Finding the biaxial strain in the (001) plane that gives K2AuAs (Cmcm) a chosen density

We want to find the biaxial strain in the (001) plane at which K2AuAs (Cmcm) has a density of 5.08 g/cm³, within 0.01 g/cm³. To find it, we use calculations with PBEsol, carried out in VASP. Calculations are available only at the following settings: -2, -1, 0, +1 and +2 %.

We start at 0 % and obtain 5.05 g/cm³. The value so far is too low. Since stretching a crystal usually lowers its density, the next setting should lie on the side this indicates, so we try −1 %. It gives 5.10 g/cm³. The search ends without a matching setting. Between −1 % and 0 %, which lie next to each other, the result passes through 5.08 g/cm³, but neither of them comes within the tolerance. Of the two, −1 % is closer, with 5.10 g/cm³. Interpolating linearly, the target would be reached at about −0.6 %.